The aim is to find the biaxial strain in the (100) plane at which the minimum direct gap of GeSn3O8 (Immm) reaches 0.64 eV, within 0.01 eV, using vdW-DF-C09 calculations in SIESTA 5.4.2. All structures come from an earlier relaxation with r2SCAN. The available settings are 0, +0.5, +1 and +1.5 %, and runs at settings in between are not possible.

The first run, at 0 %, gives 0.72 eV. Starting from an end setting gave a result that is too high. The search therefore proceeds in the one direction left open, to +1 %, where the result is 0.64 eV. That is close enough to 0.64 eV, and the search stops after two runs.